Goal: find the biaxial strain in the (001) plane at which the volume per atom of Al2GaAsP2 (Cm) reaches 22.4 Å³, within 0.1 Å³. Calculations with PBE in VASP 6.6.1 are used to answer this. Available settings for the runs: 0, +1, +2 and +3 %, and no others.

Run 1, at 0 %, comes out at 21.7 Å³. Current result is too low, and stretching a crystal usually gives it more volume. That points to +1 %, which comes out at 22.1 Å³. Drawing a straight line through the two latest results puts the target at about +1.7 %, so +2 % is used as the nearest available setting. Result: 22.4 Å³. The result at +2 %, 22.4 Å³, lies within the tolerance, so the search stops here after three runs.